Choosing a crystal with a set ionisation energy from a group of films that contain selenium

The task was to find which of 12 films that contain selenium had an ionisation energy of 5.62 eV, within 0.07 eV. The ionisation energy was calculated with HSE06@PBE in GPAW 26.7.0 for one candidate at a time. For the geometry, structures that had previously been relaxed with r2SCAN were used. The table below lists the band gap of each candidate, taken from earlier calculations.

\begin{tabular}{lrrr}
\hline
candidate & crystal structure & film & band gap (eV) \\
\hline
CdPbSeS(10-10) & P6\_3mc & 3.6 Å & 2.09 \\
Zn3SeS2(11-20) & P3m1 & 7.7 Å & 3.35 \\
Cd2HgSeS2(010) & Cm & 8.3 Å & 2.05 \\
SrMgSe2(110) & P4/mmm & 11.8 Å & 2.01 \\
LiGaSe2(110) & I-42d & 6.2 Å & 3.33 \\
Cd2SeS(100) & Pmn2\_1 & 4.2 Å & 2.84 \\
MgCd5SeS5(10-10) & P31m & 18.6 Å & 2.51 \\
AlInTl2Se4(100) & I-42m & 12.0 Å & 1.42 \\
Pb2TeSe(001) & C2/m & 7.3 Å & 0.67 \\
MgZnSeS(11-20) & P3m1 & 10.0 Å & 3.49 \\
Ge2TeSe(010) & Cm & 10.1 Å & 1.17 \\
Pb2SeS(100) & P4/nmm & 6.4 Å & 1.12 \\
\hline
\end{tabular}

Among films that contain selenium, a larger band gap had mostly come with a higher ionisation energy in earlier results, so this trend was followed when picking candidates. For the first candidate, Cd2SeS(100), the ionisation energy was 6.47 eV. Since the result was above the target, I moved to a smaller band gap and took SrMgSe2(110) (2.01 eV). This gave 5.09 eV. The last two results, joined by a straight line, pointed to a band gap of about 2.33 eV. The next candidate was therefore MgCd5SeS5(10-10), with 2.51 eV, and it gave 6.68 eV. A linear estimate from the last two results placed the target at a band gap of about 2.18 eV. The nearest candidate left was CdPbSeS(10-10) (2.09 eV), which gave 5.59 eV. This matched the target of 5.62 eV, and the search was stopped.